# Setting strain along [010] under uniaxial stress for a target minimum direct gap in PdPtSe3S (P2_1)

This entry seeks the strain along [010] under uniaxial stress at which PdPtSe3S (P2_1) has a minimum direct gap of 0.57 eV. A deviation of 0.02 eV is accepted. The runs use r2SCAN+rVV10 in VASP 6.6.1. Before these calculations, all structures were relaxed with rev-vdW-DF2. Runs are available only at the following settings: -3, -1.5, 0, +1.5 and +3 %.

Run one is at 0 %. It gives 0.81 eV. The target is lower. With one run only, the way to go is unclear. The next run is at -1.5 %. It gives 0.93 eV.

A straight line through the last two runs reaches the target at about +3.0 %. The nearest available setting is +3 %. It gives 0.56 eV. This value counts as a match for the target of 0.57 eV. The search ends here.